We look for the share of N replaced by P at which InN (wurtzite) has a lattice parameter a of 3.757 Å. A deviation of up to 0.020 Å is accepted. Each run is a MACE-MPA-0+D3(BJ) calculation with MACE 0.3.16. Runs can be done at 0, 25, 50, 87.5 and 100 % and nowhere else. Any answer has to come from one of these settings.

Starting point: 0 %. This gives 3.567 Å.

The opening run used one end of the settings. Its value is below what we want. Only the settings on one side can help now. With 25 %, the result is 3.684 Å.

A linear estimate from the last two points puts the target near 41 %. We run 50 %, the closest setting. It gives 3.808 Å.

The target of 3.757 Å lies between the results for 25 % and 50 %. These two settings are neighbours. Neither result falls within the tolerance. The nearest is 50 %, at 3.808 Å. A linear estimate puts the matching setting at about 40 %.

The runs above are summed up in the next table. Rows follow the order of the runs.

```
share replaced (%)  a (Å)
0                   3.567
25                  3.684
50                  3.808
```